This part of the data set looks for a crystal among 11 crystals that contain germanium whose elastic constant C13 is 236.73 GPa, to within 7.00 GPa. Candidates are calculated one after the other with CHGNet 0.3.0 in the chgnet package. The following table lists the candidates together with their volume per atom, which earlier calculations had already provided.

| candidate | structure | volume per atom (Å³) |
|---|---|---|
| Ca2TiGeO6 | P4/mmm | 11.34 |
| HfGeO4 | R-3m | 10.20 |
| V3GeS4O | P-6m2 | 17.49 |
| ZrHfGeO6 | P3m1 | 10.60 |
| Sr2MnGeO6 | P-3m1 | 13.15 |
| ZnGeN2 | P3m1 | 12.01 |
| Ni3GeS4O | P-6m2 | 15.38 |
| ZnCu2GeS4 | I-42m | 19.05 |
| ZnGeP2 | I-42d | 20.52 |
| GeO2 | rutile | 9.74 |
| Ti3GeS4O | P-6m2 | 17.46 |

The choice of candidates followed a trend seen in earlier results for crystals that contain germanium, where a larger volume per atom mostly comes with a lower elastic constant C13.

The search starts with Ca2TiGeO6, whose elastic constant C13 comes out at 119.33 GPa. Since the value lies below the target, the search moves to a smaller volume per atom and takes HfGeO4 (10.20 Å³), which yields 234.03 GPa. With this the search ended, since this crystal meets the target of 236.73 GPa, after two runs in total.